### Setting the energy above the undeformed crystal of MgTe (wurtzite) through adjustment of the uniaxial strain along z

For MgTe (wurtzite), the uniaxial strain along z is sought at which the energy above the undeformed crystal equals 0.9 meV/atom within 0.2 meV/atom. The search uses PBEsol as implemented in the unnamed code. The available runs are restricted to -3, -2.4, -1.8, -1.2 and -0.6 %.

Starting at -1.8 % yields 1.9 meV/atom.

It is known that the energy rises as the crystal is deformed further. With the present value too high, the search therefore moves to -0.6 %, which returns 0.2 meV/atom.

With the results at -1.8 % and -0.6 % on either side of the target, -1.2 % is chosen as a point in between, giving 0.8 meV/atom.

With this the target of 0.9 meV/atom is met to within tolerance, and no further runs are needed.